**Screening of crystals that contain hafnium by density**

Which of 11 crystals that contain hafnium has a density of 9.1 g/cm³, within 0.3 g/cm³? The density is calculated for one candidate at a time, with PET-OMat-S in UPET 0.3.1.

The following table gives the known mean atomic mass of each candidate.

```
candidate       structure  mean atomic mass (u)
HfMn3Fe3Si4Ge2         P1                 59.11
KScHf2Se6            Amm2                 91.49
Hf3Zn2Ga3Co           P-6                103.81
HfCoF6              Fm-3m                 43.93
HfTaNbN3             P3m1                 82.39
HfPtSi2            Pmc2_1                107.44
Hf2Ti2ZnAu             Cm                119.18
ScHf2V               Pmm2                113.22
HfSe2            P4_2/nmc                112.14
Zr3HfNbN5            Imm2                 61.51
ZrHfTi2Re8           P3m1                154.59
```

In the earlier results for crystals that contain hafnium, the density was mostly higher for crystals whose mean atomic mass is higher. This trend guided the order in which candidates were examined.

1. For the first candidate, HfCoF6, a value of 4.4 g/cm³ is found.
2. A crystal with a higher mean atomic mass is required, as the last value is too low. KScHf2Se6, whose mean atomic mass is 91.49 u, yields 5.3 g/cm³.
3. The last value lies below the target. Moving to a higher mean atomic mass, Hf2Ti2ZnAu (119.18 u) is calculated, and 10.7 g/cm³ is obtained.
4. A straight line through the last two results puts the target at a mean atomic mass of about 110.98 u. Of the remaining candidates, HfSe2 comes closest (112.14 u), and it gives 7.7 g/cm³.
5. The straight line through the two latest results indicates a mean atomic mass of about 115.43 u. Among those left, ScHf2V, at 113.22 u, is nearest. It yields 9.1 g/cm³.

ScHf2V gives 9.1 g/cm³ and thus meets the target of 9.1 g/cm³, after five runs in total.